**Determination of the biaxial strain in the (11-20) plane that yields a prescribed band gap in VInC2 (R3m)**

For VInC2 (R3m), the biaxial strain in the (11-20) plane giving a band gap of 0.559 eV within 0.020 eV is searched for, using PBE as implemented in VASP. The crystal structures had previously been relaxed with PBEsol. The settings considered here are restricted to 0, +1.5, +3 and +4.5 %.

Starting at +3 %, the calculation gives 0.495 eV.
The value is too low. To determine which way the setting should be changed, a further run is performed at +1.5 %, which gives 0.596 eV.
The results for +1.5 % and +3 % lie on either side of 0.559 eV, and no other settings are available between them. Since both miss the tolerance, the search is concluded without success. The closer result, 0.596 eV, belongs to +1.5 %, and a linear estimate places the target near +2.0 %.